Among 13 crystals of space group R3m that contain phosphorus, one was sought whose density came to 3.846 g/cm³, to within 0.100 g/cm³. The candidates were calculated one by one with PET-MAD-S 1.6, using UPET. The values of the mean atomic mass, known in advance for each candidate, are collected below.

```
candidate    mean atomic mass (u)
Ga2In2Sb3P                     96
Hg2PCl                        117
Al4SbAs2P                      51
Al5SbAsP3                      42
AlIn4Sb2P3                     82
In4SbAs2P                      95
GaTlAsP                        95
Ga3In4P7                       63
Al2In3P5                       55
Ga2In3As3P2                    77
In4Sb2PN                       93
Hg2PBr                        128
Ga4SbAs2P                      73
```

The selection was guided by earlier results for crystals of space group R3m that contain phosphorus, in which the density was mostly higher where the mean atomic mass was higher.

A first calculation, for Ga4SbAs2P, gave a density of 5.115 g/cm³. Too high a value led to Al5SbAsP3, whose mean atomic mass of 42 u was lower. The calculation gave 3.116 g/cm³. Too low a value led to Al2In3P5, whose mean atomic mass of 55 u was higher. The calculation gave 3.900 g/cm³. It was thus the crystal that had been looked for, with a result matching the target of 3.846 g/cm³.